Which of the 11 crystals that contain oxygen has a band gap of 2.4 eV, to within 0.2 eV? The band gap is calculated for one candidate at a time with PBEsol+D3(BJ) in GPAW. The crystal structures were relaxed beforehand with PBEsol.

The mean atomic mass of each candidate is already known and is listed below.

<table>
<tr><th>candidate</th><th>structure</th><th>mean atomic mass (u)</th></tr>
<tr><td>Ag2O</td><td>Pn-3m</td><td>77</td></tr>
<tr><td>KClO3</td><td>P2_1/m</td><td>25</td></tr>
<tr><td>GaCuO2</td><td>P6_3/mmc</td><td>41</td></tr>
<tr><td>IClO</td><td>R-3</td><td>59</td></tr>
<tr><td>RbLiO</td><td>Pnma</td><td>36</td></tr>
<tr><td>MgZnO2</td><td>Pmc2_1</td><td>30</td></tr>
<tr><td>Cs6Br4O</td><td>R-3c</td><td>103</td></tr>
<tr><td>SnO2</td><td>P1</td><td>50</td></tr>
<tr><td>Si2CO6</td><td>C222</td><td>18</td></tr>
<tr><td>BeO</td><td>P4_2/mnm</td><td>13</td></tr>
<tr><td>Al2O3</td><td>R-3c</td><td>20</td></tr>
</table>

Among crystals that contain oxygen, a higher mean atomic mass has mostly gone with a smaller band gap in earlier results. The search uses this to decide which candidate to try.

First, Al2O3 is calculated, giving 6.0 eV. Since the value is too high, IClO is tried next because of its higher mean atomic mass of 59 u. Its result is 1.0 eV. From the last two results, a linear estimate places the target at about 48 u in mean atomic mass. Among those left, SnO2 is nearest, with 50 u, and returns 2.4 eV. As this falls within the tolerance, the search ends with this crystal after three runs.